## Choosing from crystals of space group R3m on the basis of minimum direct gap

Among 15 crystals of space group R3m, one is sought whose minimum direct gap lies within 0.100 eV of 4.614 eV. The minimum direct gap is obtained candidate by candidate from B3LYP calculations in the unnamed plane-wave code. All structures used here had first been relaxed with PBEsol.

For all candidates the mean atomic mass is available in advance:

| candidate | mean atomic mass (u) |
|---|---|
| Y2Al2InN5 | 41.66 |
| GaInCdO4 | 51.56 |
| MgPb3Te2Se2 | 132.38 |
| ZnS | 48.72 |
| ZnPb3Te2Se2 | 137.52 |
| InGaZnO4 | 44.85 |
| LaN3O6 | 27.69 |
| MgGaInO4 | 38.98 |
| Ga2In3As2P3 | 72.67 |
| CdPb3Te2Se2 | 143.39 |
| Al2Ga2InN5 | 37.83 |
| Al4GaSbAs4 | 59.91 |
| Sc2Al2InN5 | 32.87 |
| GaInGeO4 | 45.88 |
| SnPb3Te2Se2 | 144.18 |

Earlier results for crystals of space group R3m show that those with a higher mean atomic mass mostly have a smaller minimum direct gap. This guides the choice of candidate.

The first calculation, for Sc2Al2InN5, yields 3.328 eV. The value lies below the target, so LaN3O6, whose mean atomic mass of 27.69 u is lower, is calculated next, giving 4.596 eV. As the value meets the target of 4.614 eV within the tolerance, the search ends with this crystal.